**Picking out a crystal with the right density from crystals of two elements**

The task is to pick, from 12 crystals of two elements, a crystal whose density is 4.3 g/cm³, give or take 0.4 g/cm³. Each candidate is calculated in turn with PBEsol, using VASP 6.6.1. For each candidate, the mean atomic mass is already available. The table below lists it.

```
candidate     structure  mean atomic mass (u)
Zn3Bi2            Pn-3m                 122.8
CuAu3        Cu3Au type                 163.6
Si7Ge                Pm                  33.7
NbCu             P4/mmm                  78.2
Ta2Co      antifluorite                 140.3
SrNi5            P6/mmm                  63.5
CoPd3          P6_3/mmc                  94.5
Ge5Sn              Imm2                  80.3
CaYb               Pmmn                 106.6
CrHg6             Fm-3m                 179.4
Si9Sn5             Imm2                  60.5
InMo3             Fm-3m                 100.7
```

Among crystals of two elements, a higher mean atomic mass mostly goes together with a higher density, as earlier results show. This gives us a useful hint for choosing the next candidate. First we take CrHg6, for which the density is 13.2 g/cm³. To bring the value down, a crystal with a lower mean atomic mass is needed. InMo3, with a mean atomic mass of 100.7 u, gives 10.2 g/cm³. Since the value exceeds the target, the next candidate should have a lower mean atomic mass. The calculation for Si7Ge, whose mean atomic mass is 33.7 u, gives 2.7 g/cm³. The last two results define a straight line, and that line meets the target at a mean atomic mass of about 48.0 u. Of the remaining candidates, Si9Sn5, with 60.5 u, is the best match. It gives 4.1 g/cm³. This falls within the tolerance, so the search is complete after four runs, and this crystal is our answer.